## Search over biaxial strain in the (100) plane for a specified density of Si2GeO6 (C222)

This entry records a search for the biaxial strain in the (100) plane at which Si2GeO6 (C222) has a density of 2.76 g/cm³, to within 0.01 g/cm³. All runs use PBEsol in GPAW. No settings other than -1.2, 0, +1.2 and +2.4 % could be computed in this series.

The first run, at 0 %, gave 2.79 g/cm³. Given that stretching a crystal usually lowers its density, a value that is too high indicates on which side the next setting should lie. Accordingly, +1.2 % was chosen and gave 2.76 g/cm³. The result agrees with the target of 2.76 g/cm³ within the tolerance, so no further runs are needed. The search took two runs.